Among 11 crystals of four elements, which has a shear modulus of 66.40 GPa, within 2.00 GPa? We calculate the shear modulus for one candidate after another with revPBE+D3(BJ) in CP2K.

For each candidate, the mean nearest-neighbour distance from earlier calculations is:

| candidate | mean nearest-neighbour distance (Å) |
|---|---|
| BaCa2PbO (P4/mmm) | 2.738 |
| Zn2Hg2SeS3 (P3m1) | 2.406 |
| SrHgPBr (Pmm2) | 2.770 |
| SiGeSn2O8 (P2/m) | 1.893 |
| Cs2Li2Br3Cl (P4mm) | 2.779 |
| Ba2CaPbO (P4/mmm) | 2.835 |
| Si3Ge2SnC2 (P3m1) | 2.061 |
| CsLiBrCl (P4/nmm) | 2.714 |
| Zn2Cd3SeS4 (R3m) | 2.441 |
| Cs2Li2BrCl3 (P-4m2) | 2.710 |
| Cd2HgSe2S (I-4m2) | 2.596 |

Among crystals of four elements, a larger mean nearest-neighbour distance mostly goes with a lower shear modulus, according to earlier results. The search uses this rule. The first run concerns Zn2Hg2SeS3 and gives 17.79 GPa. This is too low, so a crystal with a smaller mean nearest-neighbour distance is tried next: SiGeSn2O8, whose mean nearest-neighbour distance is 1.893 Å. It gives 67.78 GPa. This is the required crystal. The search took two runs.